Setting the lattice parameter c of Sr2TiO4 (I4/mmm) by way of the pressure

The target for Sr2TiO4 (I4/mmm) is a lattice parameter c of 12.13 Å, within 0.02 Å. The setting to find is the pressure, and PET-OMAD-S calculations in UPET 0.3.1 are used for it. Calculations can be done at 0, 5, 10 and 15 GPa and at no other setting.

We start at 5 GPa and get 12.36 Å.
The value so far is too high. Since pressure usually shortens the lattice parameters, the next setting to try is 15 GPa. It gives 12.13 Å.
That matches 12.13 Å within the tolerance, so no more runs are needed.